I looked for a formation energy of -2.4986 eV/atom, within 0.1000 eV/atom, among 12 crystals that contain zinc. Each candidate was calculated in turn, using PBE in VASP 6.6.1.

Below is what earlier calculations give for the mean nearest-neighbour distance of each candidate.

| candidate | structure | mean nearest-neighbour distance (Å) |
|---|---|---|
| Mg3Zn3P4 | P-43m | 2.5175 |
| ZnPb2Te2S | P3m1 | 2.8001 |
| ZnBe2Al2Pd | Pm | 2.3440 |
| ScZn3Ag4 | Im-3m | 2.8271 |
| Zn2CrFe | P4/mmm | 2.6130 |
| MgZnSi2O6 | P2/m | 1.7734 |
| ZnBe5O6 | P31m | 1.6802 |
| Y6ZnAg | P-6m2 | 3.2825 |
| CaZnCd2O4 | P1 | 2.1096 |
| Zn2Bi | P6/mmm | 2.7642 |
| Zn2Al2GaInO8 | C2/m | 1.9744 |
| MgZnNiAu | P4/mmm | 2.6440 |

Among crystals that contain zinc, a larger mean nearest-neighbour distance mostly goes with a higher formation energy. That guides the choice here.

First up was Zn2Al2GaInO8. The result was -2.0929 eV/atom.

That is too high, so I picked a crystal with a smaller mean nearest-neighbour distance: MgZnSi2O6, at 1.7734 Å. It gave -2.3142 eV/atom.

Too high. Next was ZnBe5O6, with a smaller mean nearest-neighbour distance of 1.6802 Å. The result was -2.4985 eV/atom.

This one fits, so I stopped here.